The question addressed here is which of 12 films that contain tin reaches an ionisation energy of 9.377 eV, allowing a deviation of 0.200 eV. Candidates were calculated singly with PBE0@PBE in GPAW. Structural relaxation was carried out beforehand with PBE, and the resulting structures were used without further change. For each candidate, the band gap has already been calculated. These values are collected below.

\begin{tabular}{lrrr}
\hline
candidate & crystal structure & film & band gap (eV) \\
\hline
SnS(110) & Pnma & 3.8 Å & 2.26 \\
Rb2SnF6(10-10) & P-3m1 & 21.4 Å & 8.20 \\
Li2SnN2(10-11) & P-3m1 & 5.1 Å & 2.53 \\
Ge2SnTe2S(010) & Cm & 6.3 Å & 1.59 \\
HfSnO4(010) & P2\_1/m & 3.5 Å & 5.22 \\
CdSn2O3(100) & C2/m & 9.1 Å & 3.04 \\
Tl2CdSnTe4(100) & I-42m & 13.0 Å & 1.97 \\
CsKSnCl6(110) & F-43m & 3.7 Å & 5.12 \\
HfSnS4(110) & I4\_1/a & 6.6 Å & 1.48 \\
Ge2SnN4(010) & P2\_1/m & 6.4 Å & 2.24 \\
SnPbTeSe(11-20) & R3m & 4.5 Å & 2.36 \\
SnSiO4(110) & C222\_1 & 15.8 Å & 5.04 \\
\hline
\end{tabular}

For films that contain tin, earlier results indicate that the ionisation energy is mostly higher where the band gap is larger. The choice of candidates follows this tendency.

1. For SnS(110), the first candidate, the calculated ionisation energy is 6.010 eV.
2. To raise the result, a candidate with a larger band gap is needed. HfSnO4(010), at 5.22 eV, gives 9.428 eV.

This crystal meets the target within the tolerance and is the one sought.